Question: which of these 10 films with (110) faces that contain silicon reaches a work function of 4.89 eV, within 0.03 eV? We answer it with r2SCAN in the unnamed plane-wave code, one candidate per run.

For each candidate, the mean nearest-neighbour distance is known from earlier work. Here are the values.

| candidate | crystal structure | film | mean nearest-neighbour distance (Å) |
|---|---|---|---|
| IrRuSi2(110) | P4/mmm | 19.0 Å | 2.4788 |
| NiSi(110) | P2_13 | 9.5 Å | 2.2921 |
| TiTaSi4(110) | F222 | 6.2 Å | 2.4384 |
| RuSi(110) | CsCl type | 10.3 Å | 2.4710 |
| Al6Ni5Ru5Si4(110) | – | 10 Å, Si at the surface | 2.4630 |
| MoSiGe(110) | I4mm | 6.9 Å | 2.5645 |
| HfTiSi2Ge2(110) | F222 | 6.4 Å | 2.5054 |
| ZrTiSi4(110) | F222 | 8.6 Å | 2.5172 |
| TiSi2(110) | Fddd | 6.2 Å | 2.3878 |
| CoSi2(110) | fluorite | 9.4 Å | 2.2819 |

Which candidate comes next? For films with (110) faces that contain silicon, earlier results help. A larger mean nearest-neighbour distance there mostly means a smaller work function.

We start with IrRuSi2(110). Its work function comes out as 4.84 eV. The result is too low. Next comes a crystal with a smaller mean nearest-neighbour distance. We take Al6Ni5Ru5Si4(110) (2.4630 Å) and get 4.92 eV. This matches the target of 4.89 eV. The search ends here.